This section looks for a formation energy of −1.892 eV/atom, within 0.100 eV/atom, among 11 crystals that contain barium. We compute the formation energy of each candidate separately, with PBEsol in GPAW. For each candidate, the volume per atom is known from earlier work. The table collects these results.

```
candidate          structure  volume per atom (Å³)
Ba3SrSi8                Cmmm                23.923
BaBiO3      cubic perovskite                16.543
BaSrBi2O6                 Cm                15.963
BaSr2Ti3O9            P4/mmm                12.112
BaSrZrHfO6                Cm                14.096
BaCaO2                 P-6m2                16.801
Ba2HfTiO6               Pmm2                13.701
Ba3ReH7             P6_3/mmc                17.807
BaSnP2O8               P-3m1                14.762
Ba2SnPbO6             P4/mmm                14.841
BaSrZrSnO6              Pmmm                13.977
```

Earlier results for crystals that contain barium show that those with a larger volume per atom mostly have a higher formation energy. This guides the choice of candidate. We start with Ba2HfTiO6. The calculated formation energy is −3.287 eV/atom. Too low. The next candidate should have a larger volume per atom. Ba3ReH7, at 17.807 Å³, gives −0.402 eV/atom. The last two results define a straight line. It meets the target at a volume per atom of about 15.686 Å³. BaSrBi2O6, at 15.963 Å³, is nearest among those left. It yields −1.885 eV/atom. This is the crystal that was looked for. The search took three runs.